This entry documents a search among 10 crystals of space group C2/m that contain oxygen for a minimum direct gap of 4.833 eV (tolerance 0.200 eV), evaluating candidates individually with WC in Quantum ESPRESSO. Structural relaxation was carried out separately, with PBEsol, before the properties were computed. Listed below is the mean atomic mass of each candidate, which is known beforehand.

```
candidate	mean atomic mass (u)
Ba2LaNbO6	60
LiNbO3	30
Y2Si2O7	31
Al2O3	20
VPO5	23
HfTiO4	48
Bi4INO4	104
Mg2P2O7	20
Bi4BrNO4	99
ZrTiO4	34
```

The search draws on a tendency seen in earlier results for crystals of space group C2/m that contain oxygen, where those with a higher mean atomic mass mostly have a smaller minimum direct gap.

Bi4BrNO4 is taken first. Its minimum direct gap comes out as 0.480 eV. Since the result is below target, VPO5 is chosen for its lower mean atomic mass of 23 u. It gives 1.995 eV. This result is too low. A crystal with a lower mean atomic mass is therefore next. This is Al2O3, with a mean atomic mass of 20 u. It gives 4.816 eV. As the result falls within the tolerance, this crystal is the one the search was for.